Target: a density of 6.341 g/cm³ for Ga2HgSe4 (I-4), with a tolerance of 0.010 g/cm³. The setting to vary is the biaxial strain in the (110) plane, and the calculations use PBEsol in GPAW 26.7.0. Only the settings -3, -2, -1 and 0 % are available, so the search is limited to these values.

Run one is at 0 %. It gives 6.109 g/cm³. Our value is too low, and stretching a crystal usually lowers its density. The search therefore moves to -2 %, where we get 6.266 g/cm³.

A straight line through the last two runs reaches the target at about -3.0 %. The nearest available setting is -3 %, which gives 6.342 g/cm³. The value lies within the tolerance of the target, so no further runs are needed.